At which biaxial strain in the (0001) plane does Ge2TeS (R3m) have an elastic constant C44 of 34.01 GPa? Tolerance 0.70 GPa. Runs use rev-vdW-DF2 in Quantum ESPRESSO. The available settings are -0.5, 0, +0.5 and +1 %. Nothing in between can be run.

Initial setting 0 %. Got 31.37 GPa. Value too low so far. Direction unknown, so tried +1 %. Got 19.11 GPa. Last step made it worse. Reversed to -0.5 %. Value: 34.06 GPa. That is within the tolerance. We stop here. Interpolating between runs, exactly 34.01 GPa would come at about -0.491 %.